The search covers 13 crystals of space group Cm. The target is a volume per atom of 11.8 Å³ with a tolerance of 0.9 Å³, and each candidate is calculated singly with SevenNet-0 in SevenNet 0.13.0. The candidates and their known mean atomic masses are listed below.

| candidate | mean atomic mass (u) |
|---|---|
| LaScTa2O8 | 56 |
| Na3Y3Se5S | 64 |
| Al2Ga3InAs6 | 69 |
| AlGa2InSb4 | 96 |
| MgCd4HgSe3S3 | 84 |
| YSc4Ga2N7 | 36 |
| Ba3ZrAl2O8 | 49 |
| Cd4Te3Se | 114 |
| Li2CuTeS3I | 54 |
| Hg5Te3Se2 | 154 |
| ZrHfTi2Si8 | 49 |
| Hf2Ti3C2N3 | 57 |
| Cs3Mg3BrCl8 | 56 |

Earlier results for crystals of space group Cm show that a higher mean atomic mass mostly goes with a larger volume per atom. This trend guides the choice of candidates.

First, Cs3Mg3BrCl8 is examined. Its volume per atom is 29.3 Å³. The result is above the target. Moving to a lower mean atomic mass leads to YSc4Ga2N7, whose mean atomic mass is 36 u. The calculation gives 11.6 Å³. This crystal meets the target of 11.8 Å³ within the tolerance. Two runs were needed in total.